Which of the 12 crystals that contain aluminium reaches a minimum direct gap of 1.1 eV, within 0.1 eV? We answer this by calculating candidates one at a time with PBE in GPAW. Earlier calculations already give the volume per atom for every candidate. These values are collected here.

```
candidate         volume per atom (Å³)
BaLaAlO4 (I4mm)                  13.93
AlInO3 (Imma)                    10.33
LaYAl2O6 (Imm2)                  10.86
RbLaAl2As2 (Pm)                  33.57
Al3Ga2InSb6 (C2)                 30.90
AlBSbAs (R3m)                    21.11
Sc2AlInN4 (C2/m)                 11.11
Al3Sb2As (I-4m2)                 27.80
Al2S3 (C2/m)                     19.23
NaAlO2 (Pna2_1)                  12.82
YAlO3 (R3m)                      10.48
Al2InN3 (P3m1)                   12.37
```

Within crystals that contain aluminium, earlier results link a larger volume per atom to a smaller minimum direct gap in most cases. This relation shapes the choice of candidates.

The first candidate is Al2S3, and its minimum direct gap comes out as 1.7 eV.

The result is above the target, which points to a crystal with a larger volume per atom. Next is Al3Sb2As (27.80 Å³), giving 0.9 eV.

Too low. We therefore moved to a smaller volume per atom and took AlBSbAs, with 21.11 Å³. It yields 1.1 eV.

This crystal meets the target within the tolerance, so no further candidates were needed after three runs.